Our question is which of 12 crystals of four elements has a band gap of 4.1 eV, allowing a tolerance of 0.2 eV. We calculate the band gap with HSE06@PBE in GPAW, one candidate after another. For these calculations we started from crystal structures that had been relaxed with r2SCAN+D3(BJ).

To guide the search, we use the mean atomic mass, which is already known for every candidate and is listed in the following table.

```
candidate    structure  mean atomic mass (u)
ZrHfSn2S8           Pm                    64
CdMoTeO6       P-42_1m                    48
Hf2TeSeS2          P-1                   105
MgCdH4O4          C2/m                    20
W2SnSe2S4           Cm                    86
Sb4Te2SeS3          Pm                    92
Ga8Te3Se3S2         Pm                    78
K2CdBr2F2       P4/mmm                    55
Bi5SbTe7Se2       P3m1                   148
WMoSe3S             Pm                    91
Bi5AsTe5Se4       P3m1                   138
AlBPN            P-6m2                    21
```

Earlier results for crystals of four elements show that those with a higher mean atomic mass mostly have a smaller band gap, and we can use this to guide our choice.

The first candidate is ZrHfSn2S8, and the calculation gives a band gap of 1.9 eV. The result is too low. Following our rule, we turn to MgCdH4O4, which has a lower mean atomic mass of 20 u, and obtain 4.2 eV. Since this result falls within the tolerance, we have found the crystal that matches 4.1 eV, after two runs.